The goal is a lattice parameter c of 10.52 Å for ZnGa4HgS8 (C2), give or take 0.01 Å. The question is what pressure gets there. We use PBE calculations in VASP to find out. Runs were possible at a fixed set of settings only. These were 0, 1.5, 3 and 6 GPa.

A first calculation at 1.5 GPa gives 10.43 Å.

It is known that pressure usually shortens the lattice parameters. With the value too low, the search turns to 0 GPa. The result there is 10.52 Å. The value is within the tolerance. No further runs are needed.